For Ga2NiS4 (C2/m), the biaxial strain in the (001) plane is varied until the maximum lasting d-shell moment is 1.21 μB within 0.01 μB. All runs use PBEsol+DMFT in w2dynamics. Before these calculations, each structure was relaxed with rev-vdW-DF2. The calculations assume a paramagnet at 600 K. Runs are possible only at the following settings: -4.5, -3, -1.5 and 0 %.

The first run, at −1.5 %, gives 1.16 μB. Too low. With one run the direction is unknown, so a second run is made at −3 %: 1.10 μB. By a straight line through the last two runs, the target lies near −0.2 %. At 0 %, the nearest available setting, the result is 1.21 μB. This meets the target within the tolerance. The search ends after three runs.